The aim here is a mean nearest-neighbour distance of 2.327 Å for HfBrN (Pmmn), accurate to 0.002 Å, and the setting to vary is the pressure. All runs use PBE+D3(BJ) in VASP. It is worth stating the constraint explicitly: the only settings available for runs are 0, 2, 4, 6 and 8 GPa.

A first run at 6 GPa yields 2.292 Å. The value so far is too low. Since pressure usually brings the atoms closer together, the next setting should lie on the side this indicates, and so we take 4 GPa, which gives 2.302 Å. A straight line through the last two runs reaches the target at about -1.0 GPa. The nearest available setting is 0 GPa, and it gives 2.326 Å. The result is close enough to the target of 2.327 Å, and no further runs are needed.

It helps to have the runs side by side, so here they are in the order in which they were performed.

| pressure (GPa) | mean nearest-neighbour distance (Å) |
|---|---|
| 6 | 2.292 |
| 4 | 2.302 |
| 0 | 2.326 |